The question here is at which pressure the volume per atom of In2NiAg (P3m1) reaches 18.31 Å³, within 0.10 Å³. We answer it with r2SCAN calculations in VASP 6.6.1. The available settings are limited to 0, 4, 8, 12 and 16 GPa.

Our first try is at 8 GPa, which gives 17.55 Å³. Our current value is too low, and pressure lowers the volume per atom. The search therefore moves to 4 GPa, which gives 18.25 Å³. This lies within the tolerance around the target of 18.31 Å³, and the search stops after two runs.